### Searching among crystals of space group I-42m for a wanted minimum direct gap

Using optB88-vdW in CP2K, we calculate the minimum direct gap of one candidate at a time, looking among 9 crystals of space group I-42m for one that gives 1.206 eV within 0.060 eV. The table below gives the mean atomic mass of each candidate, which we know beforehand.

```json
[
  {"candidate": "NaAg2PS4", "mean atomic mass (u)": 49.7},
  {"candidate": "KAg2PS4", "mean atomic mass (u)": 51.8},
  {"candidate": "SrLi2SnS4", "mean atomic mass (u)": 43.6},
  {"candidate": "LiAg2PS4", "mean atomic mass (u)": 47.7},
  {"candidate": "AlCd2AgSe4", "mean atomic mass (u)": 84.4},
  {"candidate": "GaCd2AgSe4", "mean atomic mass (u)": 89.8},
  {"candidate": "RbAg2PS4", "mean atomic mass (u)": 57.6},
  {"candidate": "SrCaTi2O6", "mean atomic mass (u)": 31.9},
  {"candidate": "CsRbHf2Cu2N4", "mean atomic mass (u)": 75.8}
]
```

A useful pattern from earlier results: among crystals of space group I-42m, a higher mean atomic mass mostly comes with a smaller minimum direct gap. We will use this as a guide.

Starting with NaAg2PS4, we get a minimum direct gap of 1.815 eV.

The result is above the target. Following the rule of thumb, we move to a higher mean atomic mass and choose RbAg2PS4 (57.6 u), which gives 1.757 eV.

Too high. The next candidate should have a higher mean atomic mass, so we take AlCd2AgSe4, at 84.4 u, and get 0.698 eV.

From a linear estimate through the last two points, the target lay near a mean atomic mass of 71.5 u. The nearest candidate left was CsRbHf2Cu2N4, with 75.8 u. Its result was 0.841 eV.

The search is now finished, and it has not found the crystal we were after. From the rule behind the search and the values computed so far, the mean atomic mass should fall between 57.6 u and 75.8 u. Checking the remaining candidates shows that none of them is in this range. The nearest result came from CsRbHf2Cu2N4, at 0.841 eV.